Here is the question. At which pressure does the lattice parameter c of I (I4/mmm) reach 7.4522 Å, within 0.0500 Å? We answer it with r2SCAN+D3(BJ) calculations in VASP 6.6.1. There are runs at 0, 2, 4 and 6 GPa. Those are the only settings we can use.

Start with 2 GPa. The value comes out at 6.9686 Å.
Right now we are too low. From physics, pressure usually shortens the lattice parameters. So the next run should use 0 GPa. That run gives 7.4580 Å.
This is close enough. The run at 0 GPa gives 7.4580 Å. The search needed two runs.
Exactly 7.4522 Å would lie near 0.02 GPa. That follows from interpolating between the runs.